We have 11 crystals that contain barium and want one with a band gap of 2.12 eV, give or take 0.10 eV. The band gap is calculated with LAK, using VASP 6.6.1, for one crystal at a time. The crystal structures were relaxed beforehand with a different method, PBEsol. The table below lists the mean atomic mass of each candidate, which is already known.

```json
[
  {"candidate": "BaSrHf2S6", "structure": "P-6m2", "mean atomic mass (u)": 77},
  {"candidate": "BaSrBi", "structure": "I4/mmm", "mean atomic mass (u)": 145},
  {"candidate": "BaSnC2S2N2Cl2", "structure": "Pm", "mean atomic mass (u)": 44},
  {"candidate": "Ba2La2CdO6", "structure": "I4/mmm", "mean atomic mass (u)": 69},
  {"candidate": "Ba2NiMoO6", "structure": "Fm-3m", "mean atomic mass (u)": 53},
  {"candidate": "BaSrZrTiO6", "structure": "P4/n", "mean atomic mass (u)": 46},
  {"candidate": "BaTiO3", "structure": "R3m", "mean atomic mass (u)": 47},
  {"candidate": "Ba3Pb2O7", "structure": "I4/mmm", "mean atomic mass (u)": 78},
  {"candidate": "BaNiF4", "structure": "Cmc2_1", "mean atomic mass (u)": 45},
  {"candidate": "BaGa2H2", "structure": "P-3m1", "mean atomic mass (u)": 56},
  {"candidate": "BaSc2ZrO6", "structure": "R32", "mean atomic mass (u)": 41}
]
```

Earlier results for crystals that contain barium show that those with a higher mean atomic mass mostly have a smaller band gap. We use this to guide the choice.

For BaGa2H2, our first candidate, the calculation gives 0.00 eV.

That is too low, so we turn to a crystal with a lower mean atomic mass: BaSc2ZrO6, with 41 u. It gives 3.67 eV.

Fitting a straight line through the last two points, we aim for a mean atomic mass of about 47 u. That leads us to BaTiO3 (47 u), which gives 2.88 eV.

That is too high, so we turn to a crystal with a higher mean atomic mass: Ba2NiMoO6, with 53 u. It gives 2.12 eV.

So this crystal fits the target within the tolerance, and we stop here.